# On the biaxial strain in its plane required for a given band gap of W2Mo2Te4Se3S (single layer)

This section seeks the biaxial strain in its plane that brings the band gap of W2Mo2Te4Se3S (single layer) to 0.943 eV within 0.010 eV, using a series of PBE calculations in GPAW. Prior to these calculations, all structures were relaxed with r2SCAN. The set of settings at which calculations were possible is limited to 0, +0.5, +1 and +1.5 %.

Calculated at 0 %, the value is 1.213 eV.

A value that is too high at an extreme setting leaves only one direction open. Accordingly, +1 % was examined next, and it gave 1.032 eV.

Drawing a straight line through the two most recent results suggests about +1.49 %. The run is therefore made at +1.5 %, the nearest available setting, and yields 0.944 eV.

The calculation at +1.5 %, giving 0.944 eV, meets the target, and no further runs are required.